**The share of As replaced by Sb required for a chosen bulk modulus in InAs (zinc blende)**

Our task is to locate the share of As replaced by Sb that brings the bulk modulus of InAs (zinc blende) to 51.8 GPa, within 0.7 GPa, by means of PBEsol calculations in VASP. The search is restricted to the settings at which runs can be performed, namely 0, 25, 50, 75 and 100 %.

We begin at 0 %, which yields 55.8 GPa. The first run was made at the extreme setting, and the value obtained is too high. Only settings on one side remain, so 50 % is taken next. It gives 48.5 GPa. From a linear estimate based on the last two runs, the target should be reached at about 27 %. The run at 25 %, the nearest possible setting, gives 51.4 GPa. This value is close enough to 51.8 GPa, and the search is complete after three runs.